The aim here is to find the pressure at which InCu3PdBi (P-6m2) has a mean nearest-neighbour distance of 2.6088 Å, within 0.0020 Å, using PBE calculations in VASP 6.6.1. The workflow supports runs at the following settings only: 0, 2, 4 and 8 GPa.

Starting at 0 GPa gives a value of 2.6456 Å.

Because pressure usually brings the atoms closer together and the current value is too high, the workflow selects 4 GPa as the next setting. It returns 2.6278 Å.

A straight line through the last two runs reaches the target at about 8.3 GPa. The nearest available setting is 8 GPa, which gives 2.6088 Å.

As this falls within the tolerance, the search is complete after three runs.